**Finding the pressure at which CO2 (Cmce) reaches the wanted band gap**

The task was to find, by calculation with PBE0 in the unnamed plane-wave code, the pressure at which CO2 (Cmce) has a band gap of 9.307 eV within 0.008 eV. These values were computed on structures that had already been relaxed with r2SCAN+rVV10. Keep in mind that we can run it at 0, 0.5, 1 and 2 GPa, and at no other setting.

The first run, at 0 GPa, gave 9.222 eV.

The first run was at one end of the available settings, and its result came out too low. That leaves only the settings on one side, so the next run used 0.5 GPa, which gives 9.267 eV.

A straight line through the last two runs reaches the target at about 0.94 GPa. The nearest setting available is 1 GPa, which gave 9.307 eV.

This result is close enough to 9.307 eV, so no further runs are needed. The search took three runs in total.